Our search covers 12 crystals that contain zirconium. The target is an elastic constant C33 of 459.66 GPa with a tolerance of 20.00 GPa. Each step is one calculation with MACE-MPA-0+D3(BJ) in MACE. Earlier calculations provide a useful starting point. The table lists the mean nearest-neighbour distance of every candidate.

| candidate | mean nearest-neighbour distance (Å) |
|---|---|
| Ce3ZrO8 (P4/mmm) | 2.31 |
| Ba2SrZrTi2O9 (P-3m1) | 2.16 |
| ZrSeS (P3m1) | 2.60 |
| ZrHfGe2O8 (I-4m2) | 1.82 |
| ZrHf4Ti3S16 (P-3m1) | 2.49 |
| ZrTiSe2S2 (P3m1) | 2.53 |
| ZrHfSiGeO8 (I-4m2) | 1.77 |
| Zr2SiPbO8 (I-4) | 1.92 |
| Zr3Si3N8 (R3) | 1.81 |
| Zr2SeS3 (P3m1) | 2.58 |
| ZrPtS4 (P-3m1) | 2.48 |
| Zr3HfO8 (R-3m) | 2.20 |

Earlier results for crystals that contain zirconium show that those with a larger mean nearest-neighbour distance mostly have a lower elastic constant C33. We use this to guide the choice. The search opens with ZrHfGe2O8, whose elastic constant C33 turns out to be 426.61 GPa. We are below the target, so the next crystal should have a smaller mean nearest-neighbour distance. ZrHfSiGeO8 fits, with 1.77 Å, and gives 451.24 GPa. That value is near enough to the target, and we stop here with this crystal.